For BaNiS2 (P4/nmm), we search for the strain along [110] under uniaxial stress that gives a transverse strain of −0.377 % within 0.040 %, using PBEsol in VASP. A run is possible at -2, -1, +1 and +2 %, and at no setting in between or beyond.

Starting at −1 %, the calculation gives 0.187 %. So far the result is too high. Because a crystal that is stretched in one direction usually shrinks across it, the next run uses +1 % and obtains −0.189 %. Drawing a straight line through the last two results, we expect the target at about +2.0 %. The run at +2 %, the nearest option, yields −0.368 %. This lies within the tolerance, so the search stops.